We want to know at which biaxial strain in its plane the mean nearest-neighbour distance of MoSe2 (single layer) comes to 2.532 Å, allowing a deviation of 0.001 Å. Calculations with PBEsol in VASP give the answer. The set of allowed settings is limited to 0, +0.75, +1.5 and +2.25 %.

As a starting point, we take +1.5 %. The result is 2.527 Å. To correct a value that is too low, we use the fact that stretching a crystal usually moves its atoms apart. This leads to +2.25 %, and the run gives 2.532 Å. This is within the tolerance, so the search ends after two runs.